MnFeCo9Pt (P3m1): which biaxial strain in the (0001) plane gave the density we were after

We used SevenNet 0.13.0 with SevenNet-0 to work out which biaxial strain in the (0001) plane gave MnFeCo9Pt (P3m1) a density of 10.082 g/cm³, allowing 0.020 g/cm³ either way. Only the settings -2, -1, 0, +1 and +2 % are admissible for the calculations.

At −1 %, the starting point, the calculation gave 10.318 g/cm³. Since stretching a crystal usually lowers its density, and our value was too high, we went to +1 % next. It came out at 10.074 g/cm³. This result was close enough to the target of 10.082 g/cm³, and the search ended after two runs. For exactly 10.082 g/cm³, interpolating between the runs gave a setting of about +0.93 %.